Target: effective hole mass equal to 0.5 mₑ within 0.1 mₑ, among 9 crystals that contain oxygen. Method PBE, code GPAW, one candidate per run. Geometries come from an earlier relaxation with rev-vdW-DF2. Each candidate already has a calculated band gap from earlier work. These are the values:

| candidate | band gap (eV) |
|---|---|
| LiPO2 (P4mm) | 0.63 |
| SnO (Pmn2_1) | 1.37 |
| LiBiO2 (P4mm) | 1.52 |
| GeSnO2 (Cmc2_1) | 1.47 |
| Ge2O3 (Cmcm) | 2.26 |
| PbO (Pmn2_1) | 1.66 |
| ZnGeO2 (Cmc2_1) | 1.32 |
| MgGeO2 (Cmc2_1) | 1.82 |
| GeO (Pmn2_1) | 1.16 |

Earlier results for crystals that contain oxygen show that those with a larger band gap mostly have a larger effective hole mass. That guides the choice here. I started with LiBiO2. Result: 0.8 mₑ. Too high. Moving to a smaller band gap, I ran ZnGeO2 (band gap 1.32 eV) and got 0.7 mₑ. Since the value is too high, a smaller band gap is needed. GeO, with 1.16 eV, gives 0.5 mₑ. This crystal meets the target within the tolerance. Total: three runs.